For AlCuO2 (R-3m), we searched for the strain along [0001] under uniaxial stress that brings the density to 5.243 g/cm³, allowing a deviation of 0.005 g/cm³, using LDA as implemented in VASP 6.6.1. Runs are available at -2, -1, 0, +1 and +2 % and at no other settings.

A first run at 0 % returns 5.268 g/cm³.

The value so far is too high. Since stretching a crystal usually lowers its density, the next run moved to +2 %, which gave 5.213 g/cm³.

The linear estimate based on the last two runs is about +0.9 %. Running at +1 %, the nearest setting on offer, gives 5.242 g/cm³.

This meets the target of 5.243 g/cm³ within the tolerance, which concludes the search.